Calculations with PBEsol, carried out in Quantum ESPRESSO 7.5, are used to find the biaxial strain in the (001) plane at which Zr2Ag (I4/mmm) has a Drude plasma energy of 3.88 eV, to within 0.02 eV. At settings other than -0.75, 0, +0.75 and +1.5 %, no runs could be done.

The search begins at 0 %, where the result is 4.14 eV.

As the value is too high and its dependence on the setting is not yet known, a second calculation is performed at +1.5 %. It yields 3.89 eV. Since this value satisfies the tolerance, the search terminates after two runs.